### Finding a given estimated Vickers hardness among crystals of space group Imm2

The question is which of 15 crystals of space group Imm2 has an estimated Vickers hardness of 4.57 GPa, within 0.10 GPa. The estimated Vickers hardness is calculated with PBEsol in the unnamed code, one candidate at a time. The table below lists the volume per atom for each candidate, taken from earlier calculations.

| candidate | volume per atom (Å³) |
|---|---|
| In2BSb3 | 28.0 |
| In5AsP4 | 25.9 |
| AlIn2Sb3 | 32.6 |
| GaIn2As3 | 26.2 |
| AlGaInP3 | 21.9 |
| In3Sb2P | 31.3 |
| Ga2InSb3 | 30.5 |
| Al3As2P | 22.0 |
| In5As4P | 27.6 |
| In5Sb2P3 | 28.7 |
| Al5As2P3 | 21.4 |
| Al2In3As5 | 25.8 |
| Ga3SbAsP | 23.6 |
| Si2Ge3Sn | 23.4 |
| Ga5SbAs2P2 | 22.7 |

Within crystals of space group Imm2, previous results suggest that a larger volume per atom usually comes with a lower estimated Vickers hardness, so the volume per atom serves as a guide.

The search opens with Si2Ge3Sn, for which the result is 7.12 GPa.

Since the result lies above the target, the next candidate should have a larger volume per atom. The crystal Ga2InSb3, with 30.5 Å³, gives 3.99 GPa.

A linear estimate through the previous two points places the target at a volume per atom near 29.2 Å³. Of the untried candidates, In5Sb2P3 with 28.7 Å³ lies closest and comes out at 4.00 GPa.

Since the result lies below the target, the next candidate should have a smaller volume per atom. The crystal GaIn2As3, with 26.2 Å³, gives 4.64 GPa.

With this the result falls inside the tolerance, which identifies the crystal that was looked for.